We want the pressure at which CaMg3Se4 (Cm) has a refractive index of 2.149, give or take 0.001. To find it we run r2SCAN calculations with the unnamed code. What we have to work with is a fixed set of settings, namely 0, 1, 2 and 3 GPa.

We start at 0 GPa, which gives 2.035. An extreme setting was tried first, and its value is too low. The search therefore moves to the remaining side, starting with 2 GPa, which yields 2.146. Since the last step went the right way without reaching the target, 3 GPa is next, and it gives 2.149. That is within the tolerance of the target, so the search stops here.